Candidates are 15 crystals that contain titanium. Want density at 4.885 g/cm³, within 0.200 g/cm³. MACE-MPA-0+D3(BJ) in MACE, one at a time.

Candidates and their mean atomic mass, known in advance:

```
candidate,structure,mean atomic mass (u)
TiSi3O8,P2/m,21.7
SrTiGeO5,P2_1/c,36.0
TiSnO4,Cmmm,38.4
Sr3ZrTi2O9,Cmmm,39.6
Hf4Ti2SiGeO16,P-4m2,48.6
HfTiO4,P-4m2,48.4
ZrTiZn2O6,C2/m,36.6
Ti2GeO6,C222,29.4
Zr2HfTiS6O2,C2,52.8
HfTiSn2O8,Imm2,49.3
Ba2Ti3SnO9,P4/mmm,45.4
SrTiAl2O6,I-42m,28.5
TiSi2O6,C222,22.2
Sr2TiSnO6,I4/m,43.8
Ba2Ti3PbO9,P4/mmm,51.3
```

We pick using a trend seen before in crystals that contain titanium. Those with a higher mean atomic mass mostly have a higher density. The trend is not assumed beyond crystals that contain titanium.

Ba2Ti3SnO9 first. Result: 5.966 g/cm³. Too high. Next comes TiSnO4, whose mean atomic mass is lower at 38.4 u. Its result is 5.581 g/cm³. From the last two results, a straight line points to a mean atomic mass of about 25.7 u. Ran SrTiAl2O6 (28.5 u): 4.748 g/cm³. This crystal is the one we wanted. Search done after three runs.